## Strain along [001] under uniaxial stress and the volume per atom of NaCl (rock salt): locating a target value

We want the volume per atom of NaCl (rock salt) to be 22.086 Å³, within 0.020 Å³. The question is which strain along [001] under uniaxial stress gives this. Calculations with PBEsol in Quantum ESPRESSO 7.5 answer it. The allowed settings are -1, 0, +1 and +2 %. We cannot run a calculation at any other setting.

The first setting is 0 %. The value there is 21.935 Å³. The value so far is too low. We know that stretching a crystal usually gives it more volume. So the next setting is +1 %, on the side this points to. It gives 22.080 Å³. The result lies within the tolerance. We are done after two runs.